Calculations with PBEsol, performed in VASP, are used to determine the pressure at which GaInSbP (P3m1) attains a maximum zone-centre phonon frequency without LO shift of 347.5 cm⁻¹, to within 2.0 cm⁻¹. The set of settings at which calculations were possible is limited to 0, 1.5, 3 and 6 GPa.

The starting point is 0 GPa, for which the calculation returns 327.1 cm⁻¹.

A value that is too low at an extreme setting leaves only one direction open. Accordingly, 1.5 GPa was examined next, and it gave 337.5 cm⁻¹.

The last two results, joined by a straight line, indicate a setting of about 2.9 GPa. The next run uses the closest available value, 3 GPa, and gives 347.3 cm⁻¹.

This lies within the tolerance around the target of 347.5 cm⁻¹, and the search ends after three runs.